The study seeks the biaxial strain in the (001) plane at which Li3Ag3Sn2 (Pmm2) has a density of 6.86 g/cm³, within 0.02 g/cm³. We run PET-OMAD-S in UPET 0.3.1 to find it. Runs are available at -2, -1, 0, +1 and +2 % and at no other setting.

The first run, at 0 %, gives 6.98 g/cm³. It is known that stretching a crystal usually lowers its density. As the present result is too high, the search continues with +1 % and finds 6.89 g/cm³. The value moves toward the target without reaching it, so the next run goes further, to +2 %, and yields 6.81 g/cm³. Between +1 % and +2 %, two adjacent settings, the result passes through 6.86 g/cm³. Neither setting comes within the tolerance, and the search ends here. +1 % lies closest with 6.89 g/cm³. A straight line through both results meets the target at about +1.4 %.